We searched 11 crystals that contain antimony for one with a density of 5.0 g/cm³, within 0.2 g/cm³. Each candidate was calculated in turn with MS2 in VASP.

For each candidate, the table gives the known mean atomic mass.

\begin{tabular}{lrr}
\hline
candidate & structure & mean atomic mass (u) \\
\hline
Na3Sb & P6\_3/mmc & 47.68 \\
NaMgSb & P4/nmm & 56.35 \\
Al3InSb4 & P-43m & 85.35 \\
InSb & rock salt & 118.29 \\
Ta6SnSb & Pm-3 & 165.77 \\
Al3SbAsP & Cm & 51.43 \\
NaSbO3 & cubic perovskite & 38.55 \\
AlGaSbAs & Pmm2 & 73.35 \\
AlSb2As3 & I-4m2 & 82.54 \\
BiSb & P2/m & 165.37 \\
Nb4Sb2O & P-6m2 & 90.16 \\
\hline
\end{tabular}

The choice of candidates followed a trend from earlier results for crystals that contain antimony. In these, the mean atomic mass and the density mostly rise together.

For BiSb, the first candidate, the density is 8.6 g/cm³. The value is too high. The next candidate, InSb, has a lower mean atomic mass of 118.29 u and gives 7.2 g/cm³. A linear estimate places the target near a mean atomic mass of 44.31 u. The closest remaining candidate is Na3Sb, with 47.68 u, which gives 2.8 g/cm³. A straight line through the last two results points to a mean atomic mass near 82.99 u. The nearest candidate left is AlSb2As3 (82.54 u), and it gives 4.9 g/cm³. This crystal meets the target of 5.0 g/cm³, and the search ends.